Question: which pressure gives InCuTe2 (I-42d) an elastic constant C33 of 94.0 GPa, within 1.0 GPa? It is answered by runs with PBEsol in VASP 6.6.1. Runs can be done only at 0, 1.5, 3 and 6 GPa.

To begin, 0 GPa is tried, giving 67.5 GPa. Result of the first run: too low, at an extreme setting. That leaves the settings on one side only. Next: 1.5 GPa, which gives 74.5 GPa. A straight line through the last two runs reaches the target at about 5.7 GPa. The nearest available setting is 6 GPa, which gives 93.6 GPa. The search therefore ends here, after three runs, with a result close enough to 94.0 GPa.